Reaching a chosen lattice parameter a in ZrHf2MoN4 (P4mm) by adjusting pressure

Our aim is to tune the pressure until the lattice parameter a of ZrHf2MoN4 (P4mm) equals 3.192 Å within 0.001 Å, with every step computed using MACE-MPA-0 in MACE 0.3.16. A run is possible at each of 0, 2, 4 and 6 GPa, and these are the only settings we can use.

A first calculation at 2 GPa returns 3.185 Å. The result up to this point is too low. It is known that pressure usually shortens the lattice parameters, so the setting has to be shifted accordingly, and with 0 GPa the calculation gives 3.192 Å. This meets the target of 3.192 Å within the tolerance, and so the search is finished.